Which of 8 crystals that contain oxygen has a degree of spin polarisation near the Fermi level of 64.1 %, within 3.0 %? The degree of spin polarisation near the Fermi level is calculated for one candidate at a time with LDA in Quantum ESPRESSO. A relaxation with PBE preceded these calculations and fixed the structures. The table below gives the known mean atomic mass of every candidate.

<table>
<tr><th>candidate</th><th>structure</th><th>mean atomic mass (u)</th></tr>
<tr><td>FeNiGe2O6</td><td>R-3</td><td>35.6</td></tr>
<tr><td>Sr2NbRuO6</td><td>P4/mmm</td><td>46.5</td></tr>
<tr><td>VO2</td><td>rutile</td><td>27.6</td></tr>
<tr><td>Sr2CoIrO6</td><td>I4/m</td><td>52.2</td></tr>
<tr><td>YTiO3</td><td>P3m1</td><td>37.0</td></tr>
<tr><td>CuSO4</td><td>F-43m</td><td>26.6</td></tr>
<tr><td>CrO2</td><td>P4_2/mnm</td><td>28.0</td></tr>
<tr><td>Sr2FePtO6</td><td>P4/mmm</td><td>52.2</td></tr>
</table>

Within crystals that contain oxygen, earlier results link a higher mean atomic mass to a lower degree of spin polarisation near the Fermi level in most cases. This points the search to the next candidate. First comes Sr2FePtO6, whose degree of spin polarisation near the Fermi level is 16.2 %. To raise the result, we choose YTiO3, whose mean atomic mass of 37.0 u is lower. The calculation gives 63.7 %. That settles the search: this crystal is the one wanted.